The minimum direct gap of Al2CuAuSe4 (I-4) as a function of pressure

For Al2CuAuSe4 (I-4), the minimum direct gap depends on the pressure. We look for the setting that gives 1.13 eV, within 0.01 eV, using r2SCAN in VASP. Only a fixed set of settings can be run: 0, 1, 2 and 4 GPa.

A first calculation at 0 GPa gives 1.06 eV.

The opening run, at one extreme of the settings, fell short of the target. Because of this, only settings on one side are left. We try 1 GPa next and obtain 1.13 eV. That is close enough to 1.13 eV, and we can stop here.